# Finding the strain along [001] under uniaxial stress that gives GaCuTe2 (I-42d) a chosen transverse strain

Using PET-MAD-S 1.6 in UPET, we vary the strain along [001] under uniaxial stress for GaCuTe2 (I-42d) until its transverse strain comes to -0.3 %, within 0.1 %. The set of possible settings is limited to -1.5, -0.75, +0.75 and +1.5 %.

Our first run is at -0.75 %. It yields 0.3 %. Our value is too high. It is known that a crystal that is stretched in one direction usually shrinks across it. Following that, we try +0.75 % and obtain -0.3 %. This is within the tolerance, so the search ends here.